Point defects in crystals that contain molybdenum with a prescribed change in volume per atom

Problem: which of 13 point defects in crystals that contain molybdenum has a change in volume per atom of −0.38 %, within 0.08 %? The change in volume per atom is calculated with r2SCAN+D3(BJ) in the unnamed code, one candidate at a time.

The table gives the distance to the site's neighbours of the candidates, taken from earlier calculations.

| candidate | crystal structure | defect | mean distance to neighbours (Å) |
|---|---|---|---|
| WMoS4 | P-3m1 | Br-doped, cell of 48 atoms | 2.64 |
| WMoSe2S2 | Cm | P-doped, cell of 36 atoms | 2.42 |
| Mo3TeSeS4 | Cm | P-doped, cell of 45 atoms | 2.41 |
| WMoTe2Se2 | P3m1 | Nb-doped, cell of 24 atoms | 2.66 |
| MoS2 | R3m | 3.12% As | 2.53 |
| MoTe2 | P2_1/m | 12.5% As | 2.63 |
| Mo2SBr2 | Cmcm | Te-doped, cell of 30 atoms | 2.77 |
| MoSe2 | P6_3/mmc | Mg-doped, cell of 24 atoms | 2.60 |
| W2Mo2TeS7 | P3m1 | As-doped, cell of 36 atoms | 2.53 |
| W3MoS8 | Pmm2 | As-doped, cell of 24 atoms | 2.52 |
| Mo4TeSe4S3 | Pm | As-doped, cell of 24 atoms | 2.52 |
| Mo | bcc | Zr-doped, cell of 32 atoms | 2.78 |
| TaMoSe2S2 | P-6m2 | As-doped, cell of 24 atoms | 2.57 |

The choice is guided by earlier results for point defects in crystals that contain molybdenum: in these, a larger distance to the site's neighbours mostly comes with a larger change in volume per atom.

The search begins with As-doped Mo4TeSe4S3, which gives −1.03 %.

The value is below the target. The next candidate, As-doped TaMoSe2S2, has a larger distance to the site's neighbours of 2.57 Å and yields 0.73 %.

To lower the result, MoS2 with 3.12% As is taken next, with a smaller distance to the site's neighbours of 2.53 Å. It gives −0.36 %.

The result is within the tolerance, so this is the crystal that was looked for.